### How I found the thickness of a film with (11-20) faces for a chosen mean nearest-neighbour distance in Na4HgP2 (R-3m)

At what thickness of a film with (11-20) faces does Na4HgP2 (R-3m) reach a mean nearest-neighbour distance of 2.651 Å, within 0.001 Å? I worked it out with MACE-MPA-0 calculations in MACE. Runs are only possible at 5, 7.5, 9.9 and 12.4 Å, so I'll stick to those.

First I tried 5 Å. That gives 2.631 Å.

A run at one limit of the range gave a value that is too low. The search can only move inward from there. Next comes 9.9 Å, with a result of 2.653 Å.

The target falls between 5 Å and 9.9 Å. At 7.5 Å, between them, I get 2.651 Å.

This is close enough to 2.651 Å, so no further runs were needed.